The volume per atom of CdGe2SnO7 (C2) is to reach 12.447 Å³, within 0.020 Å³, by choice of the biaxial strain in the (001) plane. Runs use LDA in SIESTA. No settings other than -2.4, -1.6, -0.8 and 0 % are available for runs.

The search starts at 0 %, with a result of 12.658 Å³. So far the result is too high, and because stretching a crystal usually gives it more volume, the search moves to −1.6 %: 12.452 Å³. That is close enough to the target, so the search stops here.